**Crystals that contain hafnium screened by maximum zone-centre phonon frequency without LO shift**

Out of 9 crystals that contain hafnium, one with a maximum zone-centre phonon frequency without LO shift of 553.34 cm⁻¹ is sought, within 20.00 cm⁻¹. Each candidate is calculated in turn with MACE-MPA-0 in MACE. The table below gives the mean atomic mass of each candidate, known in advance.

```
candidate   structure  mean atomic mass (u)
ZrHf2GeSe8        R3m                 96.05
HfAu4S4         I-42m                121.62
HfVWC3          P-3m1                 74.88
HfTiCN         P4/mmm                 63.09
HfTaNi6         P-6m2                 88.95
Ca3HfGeO7        I4mm                 40.28
Hf3CO8            R3m                 56.29
HfNbSi2          Pmmn                 81.89
HfSiN2O          P2_1                 50.12
```

Earlier results for crystals that contain hafnium show that those with a higher mean atomic mass mostly have a lower maximum zone-centre phonon frequency without LO shift. This guides the choice of the next candidate. The first candidate is Hf3CO8. Its maximum zone-centre phonon frequency without LO shift comes out as 1048.18 cm⁻¹. Too high. The search moves to a higher mean atomic mass and takes ZrHf2GeSe8 (96.05 u). Its result is 215.21 cm⁻¹. By a linear estimate from the last two results, the target lies near a mean atomic mass of 79.91 u. The closest candidate left is HfNbSi2 (81.89 u). It gives 374.09 cm⁻¹. Joining the last two results by a straight line suggests a mean atomic mass of about 65.91 u. HfTiCN, at 63.09 u, is the nearest remaining candidate and gives 557.78 cm⁻¹. That matches the target of 553.34 cm⁻¹, so this is the crystal sought. The search stops here.